Using CP2K with LDA, the search determines the biaxial strain in the (001) plane at which the strain normal to the plane of Mg2ZnCdS4 (I-42m) equals 3.36 %, within a tolerance of 0.30 %. The available settings are -2.4, -1.2, +1.2 and +2.4 %, and runs at any other setting are not possible.

Starting at +2.4 %, the workflow obtains -3.56 %. The latest result is too low. The next setting is taken from the side indicated by the fact that a crystal that is stretched in a plane usually gets thinner across it, so the search proceeds to -1.2 %, where the value is 1.71 %. From the last two points, a linear estimate places the target at roughly -2.3 %. The run at -2.4 %, the closest setting on offer, returns 3.33 %. The result is within the tolerance, so the workflow accepts it and stops the search.